## Search over biaxial strain in the (0001) plane for a target density in Hf5CN4 (R-3m)

Using MACE-MPA-0 in MACE, the biaxial strain in the (0001) plane is varied until the density of Hf5CN4 (R-3m) lies within 0.040 g/cm³ of 13.281 g/cm³. The available settings were limited to -1.5, 0, +1.5 and +3 %.

Starting at 0 %, the calculation gives 13.524 g/cm³. It is known that stretching a crystal usually lowers its density. With the current value too high, this points to +1.5 %, and the result there is 13.286 g/cm³. This is within the tolerance, and the search ends after two runs.